## Search over the strain along [100] under uniaxial stress for a desired volume per atom of PdPtSi2 (Pmn2_1)

We want to find the strain along [100] under uniaxial stress at which PdPtSi2 (Pmn2_1) has a volume per atom of 15.261 Å³, allowing a tolerance of 0.007 Å³. The calculations use PBE in VASP. We were able to run the calculations at -1.2, 0, +1.2 and +2.4 %, and at no other settings.

The first run, at 0 %, gives 15.210 Å³.

With the value too low, the choice of the next setting follows from the fact that stretching a crystal usually gives it more volume. Accordingly, +1.2 % is tried next, and it yields 15.258 Å³. This is within the tolerance of the target, so the search ends here.